**Search over share of F replaced by H for a target Debye temperature in NaF (rock salt)**

Our aim was to locate the share of F replaced by H at which NaF (rock salt) has a Debye temperature of 513 K, allowing a deviation of 1 K, and we did this through a series of PET-MAD-S 1.6 calculations in UPET 0.3.1. Only the settings 0, 25, 50, 75 and 100 % were available for runs, and no values between them have been computed.

Our starting point was 50 %, where the calculation gave 509 K. Since the value was below the target and one run alone gave no indication of direction, we tried 25 % next and obtained 503 K. A linear estimate from the latest two points places the target at roughly 67 %, and the run at the nearest setting, 75 %, returned 513 K. Since this is within the tolerance, the search was complete.